# Searching films that contain hydrogen for a crystal with the ionisation energy I need

Out of 8 films that contain hydrogen, which one has an ionisation energy of 4.185 eV within 0.100 eV? Candidates are calculated one at a time with PBE in SIESTA 5.4.2 to answer this. The table below lists the band gap for each candidate, taken from earlier calculations.

| candidate | crystal structure | film | band gap (eV) |
|---|---|---|---|
| BaHCl(100) | P4/nmm | 8.8 Å | 4.2 |
| Li3Al3H2F10(110) | – | 9 Å, H at the surface | 5.6 |
| LiH(110) | rock salt | 14.1 Å | 3.0 |
| LaH2F(11-20) | P6/mmm | 4.1 Å | 3.3 |
| Sr2PH(11-20) | P3m1 | 8.8 Å | 1.5 |
| Ge3H(111) | – | 10 Å, H-capped, H at the surface | 0.7 |
| CaH2(010) | Pnma | 3.5 Å | 3.7 |
| RbKH2(11-20) | R-3m | 6.2 Å | 2.1 |

For films that contain hydrogen, earlier results show that the ionisation energy is mostly higher where the band gap is larger, so the search follows that trend.

1. First up is RbKH2(11-20), with a result of 2.868 eV.
2. Being too low, this calls for a candidate with a band gap that is larger. LaH2F(11-20), at 3.3 eV, gives 4.747 eV.
3. A linear estimate from the last two results points to a band gap of roughly 2.9 eV. The nearest remaining crystal is LiH(110) (3.0 eV), and its result is 4.189 eV.

This crystal fits the requirement, so no further candidates need to be checked.